The following question is considered: at which biaxial strain in the (001) plane is a Fermi velocity of 4.071 ×10⁵ m/s obtained for FeN (zinc blende), within 0.003 ×10⁵ m/s? It is answered by calculations with r2SCAN in VASP. The settings open to calculation are restricted to 0, +0.5, +1 and +1.5 %.

A first calculation is made at 0 %, giving 4.082 ×10⁵ m/s. A value that is too high was obtained in the first run, which used the end point of the range of settings. The remaining settings all lie on one side of it, and +1 % is taken next. It gives 4.035 ×10⁵ m/s. With the target enclosed by the runs at 0 % and +1 %, the intermediate setting +0.5 % is chosen next. It gives 4.065 ×10⁵ m/s. The search ends without a setting that satisfies the tolerance. The target of 4.071 ×10⁵ m/s is enclosed by the results for 0 % and +0.5 %, two neighbouring settings, and the smaller deviation is found at +0.5 %, where the value is 4.065 ×10⁵ m/s. Linear interpolation places the target at about +0.32 %.